The aim here is to find the thickness of a film with (11-20) faces at which the mean nearest-neighbour distance of VGaC2 (R3m) reaches 1.890 Å within 0.001 Å, using MACE-MPA-0 calculations in MACE. Runs are available at 4.9, 6.5, 8.2 and 9.8 Å and at no other settings, which means the setting in question can only be one of these.

A first calculation at 4.9 Å yields 1.865 Å. With the first run placed at an extreme setting and its result too low, the remaining choices all lay on one side of it. The search therefore continued with 6.5 Å, and the result there was 1.871 Å. Since the step was in the right direction yet too small, the next setting, 8.2 Å, lies further on. It gives 1.883 Å. The change went the right way but fell short, and a run further along, at 9.8 Å, yields 1.890 Å. That is close enough to 1.890 Å to fall within the tolerance, and no further runs were needed.

The table below lists every run described above, in the order in which it was carried out.

```
thickness (Å)  mean nearest-neighbour distance (Å)
4.9                                          1.865
6.5                                          1.871
8.2                                          1.883
9.8                                          1.890
```